**A search of crystals of space group P2/m that contain carbon for a given density**

The target is a density of 13.376 g/cm³, within 0.200 g/cm³, among 12 crystals of space group P2/m that contain carbon. Calculations with PBE in GPAW were done for one candidate at a time. The mean atomic mass of each candidate is already known and is listed in the table below.

| candidate | mean atomic mass (u) |
|---|---|
| CaGa2C2 | 40.71 |
| Li3AuB4C4 | 25.76 |
| AlAgB4C4 | 22.61 |
| Ti2NbMoC4 | 41.58 |
| Ti8Al4CN3 | 34.06 |
| TiTaNb2C4 | 57.83 |
| HfTaC2 | 95.87 |
| Li3AgB4C4 | 18.33 |
| Si3C | 24.07 |
| ZrTi2MoC4 | 41.37 |
| Li3CuB4C4 | 14.64 |
| HfTi2MoC4 | 52.28 |

For crystals of space group P2/m that contain carbon, earlier results suggest that a higher mean atomic mass usually goes with a higher density. This trend helped to decide which candidate to try next.

First, Li3AuB4C4 was calculated, and the result is 4.933 g/cm³.

Since the result is too low, I moved to HfTaC2, whose mean atomic mass is higher at 95.87 u, and this gives 13.437 g/cm³.

As this falls within the tolerance, this crystal is the one sought, and no further crystals were examined.